### Matching a wanted minimum optical phonon frequency within a set of crystals that contain cobalt

The target is a minimum optical phonon frequency of 157.16 cm⁻¹, within 6.00 cm⁻¹. There are 13 crystals that contain cobalt to choose from. Each is calculated in turn with LDA in VASP 6.6.1. Earlier calculations give the volume per atom of each candidate. The table lists these values.

| candidate | volume per atom (Å³) |
|---|---|
| CoGe (P2_13) | 11.6 |
| TiCo2Ir (P4/mmm) | 11.8 |
| AlCoNiAs (Pmc2_1) | 12.5 |
| TaCo2Ir (P4/mmm) | 12.5 |
| CoMo (P4/mmm) | 12.2 |
| CoRh (Pmmn) | 11.8 |
| Co2AuSn (P4/mmm) | 13.7 |
| Co2NiGe2 (P3m1) | 12.2 |
| CrCo2Si (Heusler) | 10.5 |
| AlCo2Mo (Heusler) | 12.0 |
| MnCo2Si (Heusler) | 10.5 |
| Al2CoIr (Heusler) | 12.2 |
| CoNiSiGe (P4mm) | 11.6 |

Earlier results for crystals that contain cobalt show a trend. Those with a larger volume per atom mostly have a lower minimum optical phonon frequency. We use this to guide the choice.

First, TiCo2Ir is calculated. The result is 167.81 cm⁻¹.

Since the value is too high, we move to a larger volume per atom. The candidate is AlCo2Mo (12.0 Å³), which gives 160.90 cm⁻¹.

This crystal meets the target. The search took two runs.